## Selecting from crystals of space group Ima2 by density

This search aimed to find, among 10 crystals of space group Ima2, one whose density came within 0.30 g/cm³ of 5.74 g/cm³. Each candidate was calculated in turn with PBEsol using the unnamed plane-wave code. Each candidate's mean atomic mass was available in advance and is shown in the table below.

| candidate | mean atomic mass (u) |
|---|---|
| Ca2In2O5 | 43.3 |
| GaSbP2 | 63.4 |
| HfNbSi | 99.8 |
| GaAlP2 | 39.7 |
| TiCoMo | 67.6 |
| GaTlTeSe | 120.2 |
| Sr2In2O5 | 53.9 |
| SiO2 | 20.0 |
| Ba2In2O5 | 64.9 |
| CoPdB | 58.7 |

Previous results for crystals of space group Ima2 indicated that the mean atomic mass and the density mostly rose together, with a higher mean atomic mass usually meaning a higher density. This informed the selection.

1. The calculation for HfNbSi, the first candidate, gave 9.76 g/cm³.
2. The result was too high. A candidate with a lower mean atomic mass was therefore chosen, Sr2In2O5 at 53.9 u, and it gave 5.80 g/cm³.

This was the crystal that had been sought, and the search ended there.